The question is which of 10 crystals that contain oxygen has a band gap of 4.286 eV, within 0.100 eV. The band gap is calculated for one candidate at a time with HSE06 in VASP. Before these calculations, all structures were relaxed with PBE.

Each candidate's mean atomic mass, known beforehand, appears in the table below.

```
candidate	mean atomic mass (u)
Ba3Ti2SnO9 (Pmm2)	51
ZrHf2TiO8 (Cmm2)	52
InAu7O4 (C2/m)	130
LiNbO3 (P4mm)	30
ScTa2AlO8 (Imm2)	47
BiSbAsPO10 (P1)	43
Zr3TiO8 (Amm2)	37
YAlSi2O7 (C2)	26
CaLa2SnO6 (R-3)	53
Y4TeSeO4 (Cmmm)	63
```

For crystals that contain oxygen, earlier results point to a link: a higher mean atomic mass usually comes with a smaller band gap. The search uses this as a guide. Starting with Y4TeSeO4, the calculation gives 2.345 eV. Since the result is below the target, the next candidate has a lower mean atomic mass. The choice is YAlSi2O7 (26 u), which gives 6.595 eV. Linear estimation from the last two results suggests a mean atomic mass of about 46 u. With 47 u, ScTa2AlO8 is the nearest candidate left. It yields 4.282 eV. This crystal is the one the search was looking for, found after three runs.